I wanted to find the pressure at which Sc2TaNbO8 (Pnc2) has a mean nearest-neighbour distance of 1.9586 Å, give or take 0.0010 Å, and used MACE-MPA-0 in MACE 0.3.16 to get there. Keep in mind that I can only compute at 0, 4, 8, 12 and 16 GPa.

At 0 GPa the first calculation gives 1.9810 Å. So far the value is too high. We know that pressure usually brings the atoms closer together, so the next setting I tried was 8 GPa. It gave 1.9659 Å. Linearly, the last two runs point to about 11.9 GPa. I used 12 GPa, the nearest available setting, which comes out at 1.9584 Å. This is close enough to 1.9586 Å, so no further runs were needed.